### Setting the strain along [010] under uniaxial stress for a target density in HfSnO4 (Cmmm)

The task is to find the strain along [010] under uniaxial stress at which HfSnO4 (Cmmm) has a density of 8.254 g/cm³, within 0.005 g/cm³. Calculations with LDA, run in SIESTA 5.4.2, provide the answer. The available runs cover -1.5, -1, -0.5 and 0 % and nothing in between.

Starting from 0 %, the calculation gives 8.219 g/cm³.

It is known that stretching a crystal usually lowers its density. With the current value too low, the search moves to -0.5 % and obtains 8.255 g/cm³. The value meets the target of 8.254 g/cm³ within the tolerance. The search is complete after two runs.